Using VASP 6.6.1 with PBEsol, we search for the biaxial strain in the (0001) plane giving Si7Sn (P3m1) an in-plane stress of 2.89 GPa, within 0.30 GPa. We can run at -2, -1, +1 and +2 % only.

At -2 %, the first result is -3.97 GPa. Next comes -1 %, chosen because more stretching needs more tensile stress and the value so far is too low. This run gives -1.91 GPa. From a straight line through the two latest results, the target should lie near +1.3 %. The closest setting, +1 %, gives 1.93 GPa. Not far enough yet. The next run, at +2 %, yields 3.64 GPa. Closest to 2.89 GPa is +2 %, with 3.64 GPa, but it still lies outside the tolerance, as does its neighbour in the pair +1 % and +2 %. The target lies between their results. Drawing a straight line between them, it would be met at about +1.6 %.